### Searching crystals of two elements for a chosen maximum atomic spin moment

The goal is a maximum atomic spin moment of 3.868 μB, with a tolerance of 0.100 μB, among 11 crystals of two elements. We work through them one by one with MS2 calculations in GPAW. We can start from what earlier calculations tell us, namely the mean nearest-neighbour distance of each candidate:

```
candidate           mean nearest-neighbour distance (Å)
TiN (WC type)                                    2.1472
FePt (P4/mmm)                                    2.6710
MnHg (CsCl type)                                 2.8483
MnNi3 (Cu3Au type)                               2.4970
MnGa4 (Im-3m)                                    2.4002
TiSi2 (fluorite)                                 2.5714
GaNi3 (Cu3Au type)                               2.4979
FeW (CsCl type)                                  2.5885
TiAu (CsCl type)                                 2.8091
MnPd (CsCl type)                                 2.6792
CoPt (P4/mmm)                                    2.6541
```

Among crystals of two elements, a larger mean nearest-neighbour distance has mostly gone with a larger maximum atomic spin moment in earlier results, so we can use the mean nearest-neighbour distance as a guide.

The first candidate is TiN, which gives 0.415 μB.

We're under the target, so the next candidate should have a larger mean nearest-neighbour distance. CoPt has 2.6541 Å, and it comes out at 1.991 μB.

The value is below the target, so we move to MnHg, with its larger mean nearest-neighbour distance of 2.8483 Å. It gives 3.905 μB.

Since the result is within the tolerance of the target value, this is the crystal we wanted.